Finding the biaxial strain in the (10-10) plane that gives SrAuAs (P6_3/mmc) its wanted volume per atom

The task: find the biaxial strain in the (10-10) plane that gives SrAuAs (P6_3/mmc) a volume per atom of 24.706 Å³, within 0.100 Å³. We use vdW-DF-C09 in SIESTA. The available runs use -3, -1.5, 0, +1.5 and +3 %, and nothing lies in between.

The search begins at 0 %, which gives 24.393 Å³. So far the value is too low. We know that stretching a crystal usually gives it more volume. This points to +1.5 % as the next setting, and it yields 24.912 Å³. The search ends without a setting that fits. The results for the neighbours 0 % and +1.5 % enclose the target of 24.706 Å³, but each misses it by more than the tolerance. The best available choice is +1.5 %, which gives 24.912 Å³, while a straight line between the two points reaches 24.706 Å³ at about +0.9 %.